## The mean nearest-neighbour distance of crystals that contain tungsten and the search for a target value

Among 14 crystals that contain tungsten, we look for one whose mean nearest-neighbour distance comes to 1.8773 Å, with a tolerance of 0.0300 Å. We compute the mean nearest-neighbour distance candidate by candidate, using r2SCAN-L in VASP 6.6.1.

We already know the mean atomic mass of all candidates, as the following table shows.

```
candidate         mean atomic mass (u)
WMoSi2C4 (P3m1)                  48.00
Ba2WMoO6 (Fm-3m)                 65.04
Ti2InW (P4/mmm)                  98.60
Ti2CuW (P4/mmm)                  85.78
AlWO4 (Cmmm)                     45.80
NbW (Cmmm)                      138.37
NbWSi2C4 (P3m1)                  47.62
Al5W (R32)                       53.12
AlWS4 (Cmmm)                     56.51
TaWSi2C4 (P3m1)                  58.63
AlWSe4 (Cmmm)                    87.78
WSi2 (I4/mmm)                    80.00
TiW3N4 (P-6m2)                   81.93
LuWO4 (Cmmm)                     70.47
```

To choose the next candidate, I rely on earlier results for crystals that contain tungsten: those with a higher mean atomic mass mostly have a larger mean nearest-neighbour distance.

We start with Ba2WMoO6, whose mean nearest-neighbour distance comes out at 2.1722 Å. Since the last value is too high, the next candidate is AlWO4, with a lower mean atomic mass of 45.80 u. We obtain 1.8969 Å. The result falls within the tolerance, so this is the crystal the search is after.